### Screening crystals of space group P-6m2 for a target volume per atom

The aim is to find which of 10 crystals of space group P-6m2 has a volume per atom of 21.5 Å³, within 0.5 Å³. The volume per atom is calculated with LDA in CP2K, one candidate at a time.

The mean atomic mass of each candidate is known beforehand and appears in the table below.

| candidate | mean atomic mass (u) |
|---|---|
| GaInS2 | 62 |
| Zn2PBr | 60 |
| B3AsN2 | 23 |
| CoBN2 | 24 |
| MoBiBr | 128 |
| Ga4Ag | 77 |
| TiMoN2 | 43 |
| Ca2PBr | 48 |
| AlB2PN2 | 18 |
| VTeSe | 86 |

Among crystals of space group P-6m2, a higher mean atomic mass has mostly gone together with a larger volume per atom in earlier results, and the search uses this as a guide. The first candidate is TiMoN2, and its volume per atom comes out as 9.5 Å³. The value is below the target. The next candidate therefore has a higher mean atomic mass: MoBiBr, at 128 u, gives 22.7 Å³. The value is above the target. The next candidate therefore has a lower mean atomic mass: VTeSe, at 86 u, gives 21.3 Å³. This is the crystal the search was looking for, so no further candidates need to be checked.